The question is which of 11 crystals that contain phosphorus has a formation energy of −0.272 eV/atom, within 0.020 eV/atom. The formation energy is calculated with PBEsol in VASP, one candidate at a time. The table below lists the candidates together with their volume per atom, taken from earlier calculations.

```
candidate	structure	volume per atom (Å³)
Ca2Mg4Bi3P	P3m1	27.3
Lu2AsPO8	I-4m2	11.8
Ga3AsP2	P3m1	20.9
TaNbP2	Pm	17.5
Ga5SbAs2P2	R3m	22.7
Ga5InAs2P4	Cm	21.7
GaIn3As3P	Pm	26.1
AlGa2InP4	I-42m	21.4
In2AsP	R3m	26.8
LiRuP	P-62m	12.4
MnCrGeP	P3m1	12.3
```

In earlier results for crystals that contain phosphorus, the volume per atom and the formation energy mostly rise together, and this relation guided which candidate came next. The first candidate is AlGa2InP4, whose formation energy comes out as −0.385 eV/atom. The result lies below the target, and the search moves to a larger volume per atom. For Ga5SbAs2P2 (22.7 Å³) the calculation yields −0.268 eV/atom. Ga5SbAs2P2 meets the target with −0.268 eV/atom, after two runs.